The target is a strain normal to the plane of 2.11 % for Al3CoCu (I4mm), with a tolerance of 0.40 %. The setting varied is the biaxial strain in the (001) plane. Each run uses CHGNet 0.3.0 in the chgnet package. Calculations are available only at -2, -1, +1 and +2 %.

The starting point is +1 %. There the value is -1.81 %.
A result that is too low calls for a change of setting. The change is chosen because a crystal that is stretched in a plane usually gets thinner across it. -2 % is taken next. It yields 3.49 %.
The last two runs define a straight line. It meets the target at about -1.2 %. The next run is at -1 %, the nearest available setting, and gives 1.83 %.
The target of 2.11 % is reached within the tolerance. The search ends after three runs.